We look for the pressure at which the volume per atom of InSiPb (P6_3/mmc) equals 24.421 Å³, allowing a tolerance of 0.030 Å³. The answer comes from calculations with r2SCAN in the unnamed plane-wave code. Calculations are available only at the following settings: 0, 0.5, 1 and 1.5 GPa.

The first run, at 0 GPa, gives 24.640 Å³. The value so far is too high. Since pressure lowers the volume per atom, the next setting to try is 1 GPa, which gives 24.182 Å³.

Drawing a straight line through the last two points gives about 0.48 GPa for the target. The nearest setting we can use is 0.5 GPa. It gives 24.402 Å³. This meets the target within the tolerance, and the search stops after three runs.

The table below lists every run described above, in the order in which it was carried out.

| pressure (GPa) | volume per atom (Å³) |
|---|---|
| 0 | 24.640 |
| 1 | 24.182 |
| 0.5 | 24.402 |